The question is which pressure gives Al2O3 (R-3c) a band gap of 6.10 eV, with a tolerance of 0.01 eV. Runs with PBE+D3(BJ) in Quantum ESPRESSO settle it. We can run the calculation only at 0, 1.5, 3 and 6 GPa.

At 0 GPa, the starting point, the calculation yields 6.02 eV. The search begins at one end of the available settings. The result lies below the target, which points the search inward. The run with 1.5 GPa follows and gives 6.10 eV. With this value inside the tolerance, the search stops. It takes two runs in all.